## Screening crystals of space group Cm that contain phosphorus for a chosen band gap

The task: find which of 13 crystals of space group Cm that contain phosphorus reaches a band gap of 0.29 eV, within 0.05 eV, calculating one candidate at a time with WC in SIESTA 5.4.2.

Earlier calculations supply the following values of mean nearest-neighbour distance:

```
candidate     mean nearest-neighbour distance (Å)
Al5SbAs3P                                   2.456
GaIn5SbAs4P                                 2.587
Ga5InAs5P                                   2.452
Ga5InSb3AsP2                                2.492
Al3Ga3AsP5                                  2.380
Al2GaIn2P5                                  2.411
Ga5InSb3As2P                                2.524
Ga2AsP                                      2.396
Al3Ga3As4P2                                 2.413
Al4SbP3                                     2.410
AlGa3P2N2                                   2.060
GaIn5Sb4AsP                                 2.660
GaInSbP                                     2.505
```

In earlier results for crystals of space group Cm that contain phosphorus, mean nearest-neighbour distance and band gap mostly move in opposite directions, a larger mean nearest-neighbour distance coming with lower values of band gap. The next candidate is chosen accordingly. The first result, for GaIn5Sb4AsP, is 0.00 eV. Too low. Moving to a smaller mean nearest-neighbour distance, the next candidate is GaIn5SbAs4P (2.587 Å), which yields 0.00 eV. That is too low, so a crystal with a smaller mean nearest-neighbour distance comes next: Ga5InSb3As2P, with 2.524 Å. It gives 0.00 eV. The value is too low, so Ga5InAs5P is tried next for its smaller mean nearest-neighbour distance of 2.452 Å. It gives 0.30 eV. This is the crystal that was looked for, and the search ends.